Among 13 films that contain tungsten, we want the one whose surface energy lies within 0.10 J/m² of 3.86 J/m². We calculate the surface energy for one candidate at a time with PET-MAD-S 1.6, using UPET.

Previous calculations provide the mean nearest-neighbour distance for every candidate:

```
candidate       crystal structure    film  mean nearest-neighbour distance (Å)
NbWO4(100)                   Cmmm  14.0 Å                                 1.97
TiWO4(010)                   Cmmm   6.9 Å                                 1.93
IrWO4(100)                   Cmmm   9.9 Å                                 1.94
NbWC2(110)                 P4/mmm   4.4 Å                                 2.16
TaW6(001)                    C2/m  21.0 Å                                 2.71
VWGe4(110)                   C2/m   6.1 Å                                 2.57
RhWS2O2(010)                 Cmmm  16.0 Å                                 2.11
WPbS4(001)                 I4_1/a  15.5 Å                                 2.31
SrW2O6(010)                  C2/m   4.4 Å                                 1.88
VW2Si4Ge2(010)               Fmmm   8.0 Å                                 2.52
ZrHf2WC4(010)                C2/m   4.8 Å                                 2.17
ReW2(001)                    Fmmm  19.9 Å                                 2.67
TaW2(10-10)             CdI2 type   7.9 Å                                 2.60
```

In earlier results for films that contain tungsten, candidates with a larger mean nearest-neighbour distance mostly showed a higher surface energy. That trend guides the selection here. We start with TaW2(10-10). It gives 3.57 J/m². Since the value is too low, the next choice is ReW2(001), whose mean nearest-neighbour distance of 2.67 Å is larger. It yields 3.63 J/m². That is below the target, so the next candidate should have a larger mean nearest-neighbour distance: TaW6(001), whose mean nearest-neighbour distance is 2.71 Å. It gives 3.92 J/m². This is close enough to the target, and the search among the candidates ends here after three runs.